### A search of crystals that contain germanium by elastic constant C33

The question is which of 9 crystals that contain germanium has an elastic constant C33 of 115.18 GPa, within 10.00 GPa. I calculated the elastic constant C33 for one candidate at a time, with MACE-MPA-0 in MACE 0.3.16.

From earlier calculations we have the volume per atom for each candidate:

```
candidate	volume per atom (Å³)
Mn2CdFe4Ge (R-3m)	12.8
PdRuGe (P4/nmm)	15.4
Na6GeSe (P-6m2)	27.1
Co3RuSi3Ge (R3)	11.8
TaVGe2 (R-3m)	16.6
PdPt5Si5Ge (Pmm2)	14.7
NiRuSiGe (P4mm)	12.7
Pt6SiGe2 (P-62m)	15.4
SiGe11 (P3m1)	23.1
```

Earlier results tell us something about crystals that contain germanium. When the volume per atom is larger, the elastic constant C33 is mostly lower. I relied on that. I started with Co3RuSi3Ge, which gives 385.94 GPa. Too high, so I picked SiGe11, whose volume per atom is larger at 23.1 Å³. Its result is 148.01 GPa. The value is too high. Next came Na6GeSe, with a larger volume per atom of 27.1 Å³. That gives 29.35 GPa. I stopped the search after three runs without a match. We were aiming for 115.18 GPa. The results and the search rule put the wanted volume per atom between 23.1 Å³ and 27.1 Å³. No candidate left untried has a volume per atom in that window. The closest was SiGe11, with 148.01 GPa.